Among 10 crystals that contain magnesium, I look for one with an elastic constant C11 of 55.1 GPa, within 10.0 GPa, calculating one candidate at a time with PBEsol in the unnamed code. Here is the formation energy for each candidate, as known from earlier calculations.

<table>
<tr><th>candidate</th><th>formation energy (eV/atom)</th></tr>
<tr><td>MgCdSn2P4 (I-4)</td><td>−0.20</td></tr>
<tr><td>Mg5Te4S (I-4m2)</td><td>−0.92</td></tr>
<tr><td>MgZnGeSnO6 (R3)</td><td>−1.90</td></tr>
<tr><td>MgTiN2 (P3m1)</td><td>−1.29</td></tr>
<tr><td>MgHfN2 (P3m1)</td><td>−1.44</td></tr>
<tr><td>MgCu3O4 (P4/mmm)</td><td>−1.03</td></tr>
<tr><td>MgZn3Se4 (P3m1)</td><td>−0.79</td></tr>
<tr><td>MgO (wurtzite)</td><td>−2.65</td></tr>
<tr><td>MgSe (rock salt)</td><td>−1.26</td></tr>
<tr><td>Mg2AsI (P3m1)</td><td>−0.64</td></tr>
</table>

For crystals that contain magnesium, earlier results show the elastic constant C11 mostly falling as the formation energy rises. I use this to pick the next candidate. For MgZn3Se4, the first candidate, the elastic constant C11 comes out at 93.6 GPa. That is too high, so I take a crystal with a higher formation energy next: Mg2AsI, whose formation energy is −0.64 eV/atom. It gives 55.2 GPa. It falls within the tolerance, so this crystal is the one, found after two runs.